The task is to determine the biaxial strain in the (100) plane that brings the volume per atom of GaInCu2Se4 (I-4) to 22.9 Å³ ± 0.1 Å³, by calculations with PBEsol in GPAW. Runs can be performed at -1.5, 0, +1.5 and +3 % and at no other settings.

At -1.5 %, the starting point, the result is 22.6 Å³.

It is established that stretching a crystal usually gives it more volume. With the value so far too low, the search continues at 0 %. The result is 22.9 Å³.

The search ends here, after two runs. The result is within the tolerance.